### Finding the share of Cs replaced by K that gives Cs (bcc) a target volume per atom

I wanted to find the share of Cs replaced by K at which Cs (bcc) has a volume per atom of 106.76 Å³, give or take 2.00 Å³, and used r2SCAN in VASP 6.6.1 to get there. My runs are limited to 0, 25, 50, 75 and 100 %, with nothing in between.

I started at 50 % and got 98.05 Å³.
The value is below the target, and with a single point I can't tell the direction, so I tried 25 % next, which gives 107.80 Å³.
That is within the tolerance, so I stopped there.